## Pressure as a means to set the mean nearest-neighbour distance of KLaHfTiO6 (F-43m)

For KLaHfTiO6 (F-43m), the mean nearest-neighbour distance is to reach 2.129 Å, within 0.002 Å. The pressure needed for this is found with SevenNet-l3i5 calculations in SevenNet. The available runs are limited to 0, 3, 6, 9 and 12 GPa.

Starting at 0 GPa, the value is 2.153 Å. The next run uses 3 GPa and gives 2.141 Å. This choice follows from the last result, which was too high, and from the fact that pressure usually brings the atoms closer together. By a linear estimate from the last two runs, the target lies at about 6.0 GPa. The next run is at 6 GPa, the closest setting. It gives 2.129 Å. The result is close enough to the target. The search took three runs.

The table below lists all runs in the order in which they were made.

| pressure (GPa) | mean nearest-neighbour distance (Å) |
|---|---|
| 0 | 2.153 |
| 3 | 2.141 |
| 6 | 2.129 |